# Tuning the lattice parameter c of Hf2TiVO8 (Pmm2) by pressure

The aim is to find the pressure at which Hf2TiVO8 (Pmm2) has a lattice parameter c of 10.1353 Å, within 0.0070 Å. Method: SevenNet-l3i5 in SevenNet 0.13.0. The search is limited to 0, 1.5, 3 and 4.5 GPa, as runs at other settings are not possible.

Starting at 3 GPa gives 10.0357 Å. The value so far is too low. Since pressure usually shortens the lattice parameters, the next setting is 0 GPa. It gives 10.1315 Å. That result is close enough to 10.1353 Å. The search stops after two runs.